## Exercise: the pressure that gives AlB2N3 (Fmm2) a chosen minimum direct gap

Problem: for AlB2N3 (Fmm2), which pressure brings the minimum direct gap to 4.310 eV within 0.006 eV? Each trial is an LAK calculation in VASP. Structures: relaxed with r2SCAN+rVV10 before the calculations reported here. The available settings are limited to 0, 1, 2 and 3 GPa.

We begin at 3 GPa and obtain 4.293 eV.

An end setting was used first and its value is too low. Only one side is left to search, and 2 GPa comes next, with 4.325 eV. The search ends without a match: 2 GPa and 3 GPa are neighbouring settings whose results bracket 4.310 eV, yet both miss the tolerance. Closest is 2 GPa (4.325 eV). Linear interpolation places 4.310 eV at about 2.5 GPa.